Which of 17 films that contain potassium has an ionisation energy of 3.63 eV, within 0.20 eV? To answer this, the ionisation energy is calculated candidate by candidate at the HSE06@PBE level using GPAW 26.7.0. Structural relaxation was carried out beforehand at the PBEsol level. The candidates are listed below together with their band gap, as obtained in earlier calculations.

| candidate | crystal structure | film | band gap (eV) |
|---|---|---|---|
| KAlTe2(101) | I4/mcm | 8.0 Å | 2.75 |
| K3Se2Cl3O7(010) | – | 8 Å, Se at the surface | 3.53 |
| K2MgCl4(100) | I4/mmm | 7.4 Å | 5.54 |
| K4PdPt(11-20) | R-3m | 10.7 Å | 1.21 |
| K2MgH2F2(001) | I4/mmm | 19.9 Å | 4.45 |
| KI(001) | rock salt | 10.5 Å | 4.94 |
| K2GeF6(10-10) | P-3m1 | 14.6 Å | 8.31 |
| KLaHf2O6(100) | I-42m | 11.4 Å | 5.54 |
| KSr2AsI2(11-20) | P-6m2 | 9.0 Å | 1.37 |
| KBrF6(11-20) | R-3 | 3.8 Å | 5.14 |
| K2HgO2(100) | I4/mmm | 5.8 Å | 1.91 |
| K2Na4S3(111) | – | 11 Å, K at the surface | 2.23 |
| RbK2Cl3(110) | I4/mmm | 9.5 Å | 6.15 |
| K2BrCl(11-20) | R-3m | 9.0 Å | 5.22 |
| KInS2(110) | I-42d | 5.1 Å | 3.80 |
| K4NaCl5(001) | I4/m | 9.2 Å | 6.24 |
| K2PtH4(100) | I4/mmm | 5.7 Å | 4.24 |

For films that contain potassium, earlier data suggest that the ionisation energy is mostly higher where the band gap is larger, which is used to direct the search.

For the first candidate, KBrF6(11-20), the calculated ionisation energy is 9.30 eV. Since the result lies above the target, the next candidate should have a smaller band gap. The choice is K4PdPt(11-20) (1.21 eV), giving 3.19 eV. Joining the two most recent results with a straight line indicates a band gap of roughly 1.49 eV. KSr2AsI2(11-20), at 1.37 eV, is the closest remaining choice and returns 3.54 eV. The result agrees with 3.63 eV within the tolerance, so this crystal is the one sought.